Screening formation energies of crystals that contain hafnium

Using PBE in the unnamed code, candidates from 8 crystals that contain hafnium are calculated one after the other until one has a formation energy within 0.080 eV/atom of -1.535 eV/atom.

From earlier runs, the mean nearest-neighbour distance of each candidate is as follows.

```
candidate   structure  mean nearest-neighbour distance (Å)
HfTa2CrW2        C2/m                               2.7279
ZrHfPb2O6      P4/mmm                               2.2581
BaSrHfTiO6      F-43m                               2.1757
ZrHfO4         Pmn2_1                               2.1066
Hf5P5O2          C2/m                               2.3594
HfNbCN            R3m                               2.2490
HfTi2Sn3O9       P4mm                               2.0052
HfNbO4           C2/m                               2.0209
```

Within crystals that contain hafnium, earlier results mostly pair a larger mean nearest-neighbour distance with a higher formation energy. The selection follows this. For ZrHfPb2O6, the first candidate, the calculated formation energy is -2.447 eV/atom. Below target, so the next pick is Hf5P5O2, whose mean nearest-neighbour distance, 2.3594 Å, is larger. Result: -1.522 eV/atom. Close enough to -1.535 eV/atom. This crystal is the one, found after two runs.